# Finding a crystal with a given density among crystals that contain bromine

This study searches among 15 crystals that contain bromine for one with a density of 2.2 g/cm³, to within 0.1 g/cm³, calculating candidates one by one with PBEsol in VASP.

The following table lists the candidates together with their known mean atomic mass.

```json
[
  {"candidate": "CsTiBr3 (P6_3/mmc)", "mean atomic mass (u)": 84.10},
  {"candidate": "KPbBr3 (cubic perovskite)", "mean atomic mass (u)": 97.20},
  {"candidate": "Ga4As2BrCl (Pm)", "mean atomic mass (u)": 68.01},
  {"candidate": "BBr3 (P6_3/m)", "mean atomic mass (u)": 62.63},
  {"candidate": "Cs2LiBiBr6 (Fm-3m)", "mean atomic mass (u)": 96.12},
  {"candidate": "Cs3ScBr6 (Fm-3m)", "mean atomic mass (u)": 92.31},
  {"candidate": "Ca2BrCl3 (P-6m2)", "mean atomic mass (u)": 44.40},
  {"candidate": "Cs4CaPb3Br12 (Im-3m)", "mean atomic mass (u)": 107.61},
  {"candidate": "K2SeI3Br3 (R3m)", "mean atomic mass (u)": 86.40},
  {"candidate": "Cs2AgAsBr6 (Fm-3m)", "mean atomic mass (u)": 92.80},
  {"candidate": "Cs3RbPb4Br12 (Im-3m)", "mean atomic mass (u)": 113.59},
  {"candidate": "Na2TeBr3Cl3 (R3m)", "mean atomic mass (u)": 57.74},
  {"candidate": "CsKAg4IBrCl4 (Pm)", "mean atomic mass (u)": 79.34},
  {"candidate": "Y6CoBr10 (P-1)", "mean atomic mass (u)": 81.85},
  {"candidate": "Cs2SnBr4Cl2 (I4/mmm)", "mean atomic mass (u)": 86.12}
]
```

Earlier results for crystals that contain bromine show that those with a higher mean atomic mass mostly have a higher density. This trend guides the choice of the next candidate. The first candidate is Cs2AgAsBr6, and its density comes out as 4.9 g/cm³. Since the last result is too high, Ca2BrCl3 is chosen next for its lower mean atomic mass of 44.40 u. The calculation gives 2.2 g/cm³. With a result of 2.2 g/cm³, Ca2BrCl3 meets the target of 2.2 g/cm³. The search took two runs.